Among 8 crystals that contain sodium, the target is a volume per atom of 24.98 Å³ to within 0.60 Å³. Calculations use PET-MAD-S 1.6 in UPET and treat one candidate at a time. The mean atomic mass of each candidate is known in advance:

| candidate | mean atomic mass (u) |
|---|---|
| Na2Li2TeSe (R3m) | 44.41 |
| NaInBr4 (R-3m) | 76.24 |
| NaLiIn2Te4 (I422) | 96.25 |
| Na4BrF3 (Pm-3m) | 28.61 |
| NaLiCo2O4 (R-3m) | 26.47 |
| CsNaPb2Br6 (P4/mmm) | 104.97 |
| Na2ClF (P4/mmm) | 25.11 |
| Na3VSe4 (I-43m) | 54.47 |

Within crystals that contain sodium, earlier results link a higher mean atomic mass to a larger volume per atom in most cases. Candidates are chosen with this in mind. The first candidate is NaLiIn2Te4, with a volume per atom of 30.59 Å³. Above target, so the search moves to NaInBr4, with a lower mean atomic mass (76.24 u), and obtains 28.87 Å³. A linear estimate from the last two results points to a mean atomic mass near 30.98 u. The closest remaining candidate is Na4BrF3, at 28.61 u, with 16.78 Å³. Joining the last two results by a straight line gives a mean atomic mass of roughly 60.91 u. Among those left, Na3VSe4 is nearest at 54.47 u. It yields 24.59 Å³. With this result the crystal in question is found, after four runs.